### Search over strain along [0001] under uniaxial stress for a target minimum direct gap in Sc2Ge2Te5 (P-3m1)

The aim is to find the strain along [0001] under uniaxial stress that brings the minimum direct gap of Sc2Ge2Te5 (P-3m1) to 0.812 eV, within 0.006 eV. We answer this with LDA in FLEUR. The crystal structures come from a prior relaxation with rev-vdW-DF2. The available settings are limited to -0.75, 0, +0.75 and +1.5 %.

At 0 %, the first calculation yields 0.797 eV. The value falls short of the target. To find the direction, we run a second calculation at +1.5 %, which gives 0.855 eV. The runs at 0 % and +1.5 % fall on either side of the target. We choose +0.75 %, between them, and find 0.829 eV. The search ends without a match. The neighbouring settings 0 % and +0.75 % bracket the target of 0.812 eV, yet both results lie outside the tolerance. 0 % comes closest, at 0.797 eV, and a straight line between the two results crosses the target near +0.35 %.

The following table collects every run from this section, in the order of execution.

| strain (%) | minimum direct gap (eV) |
|---|---|
| 0 | 0.797 |
| 1.5 | 0.855 |
| 0.75 | 0.829 |